The lattice parameter a of NaS (P-62m) depends on the pressure, and the task is to find the setting at which it equals 7.5259 Å within 0.0080 Å. All calculations use PET-OMAD-S in UPET 0.3.1. It should be kept in mind that the runs are restricted to the settings 0, 0.5, 1 and 2 GPa.

As a starting point, a run at 0.5 GPa yields 7.5724 Å.

So far the value is too high. Since pressure usually shortens the lattice parameters, the next setting should lie on the side that corrects this, and 1 GPa was chosen. It gave 7.5282 Å.

This is close enough to the target to end the search, which took two runs in total.